The search covers 13 crystals that contain hafnium. The target is a density of 7.9 g/cm³ with a tolerance of 0.2 g/cm³, and each candidate is calculated singly with PBE in VASP. The mean atomic mass of each candidate needs no new calculation. It is given in the table below.

| candidate | mean atomic mass (u) |
|---|---|
| HfNbSi4 (F222) | 64.0 |
| HfSiGe2O8 (C222) | 40.0 |
| Zr2Hf2CN3 (R-3m) | 74.2 |
| HfSn3O8 (Pmm2) | 55.2 |
| Hf3Nb3Al2C4 (P-3m1) | 76.3 |
| ZrHf2C3 (Cmcm) | 80.7 |
| HfTi3O8 (P3m1) | 37.5 |
| HfMoC2 (P4/mmm) | 74.6 |
| ZrHfTiN3 (P3m1) | 59.9 |
| Zr2HfGeO8 (Pmm2) | 46.8 |
| Hf2Ti3C2N3 (R3m) | 56.7 |
| Hf2AlW2C3 (P-3m1) | 98.5 |
| Sr2HfPbO6 (C2/m) | 65.7 |

Earlier work on crystals that contain hafnium links the mean atomic mass to the density. Where the mean atomic mass is higher, the density is mostly higher as well. This guides the selection.

The search starts with Zr2Hf2CN3, which gives 10.1 g/cm³. Too high a value calls for a lower mean atomic mass. The candidate ZrHfTiN3, with 59.9 u, is calculated next and gives 8.9 g/cm³. Drawing a straight line through the two latest results gives a mean atomic mass of roughly 48.0 u. Among those left, Zr2HfGeO8 lies nearest, at 46.8 u. It yields 6.9 g/cm³. A linear estimate from the last two results places the target near a mean atomic mass of 53.3 u. The closest remaining candidate is HfSn3O8, at 55.2 u. Its result is 7.8 g/cm³. This is the crystal that was looked for. No further candidate needs to be examined.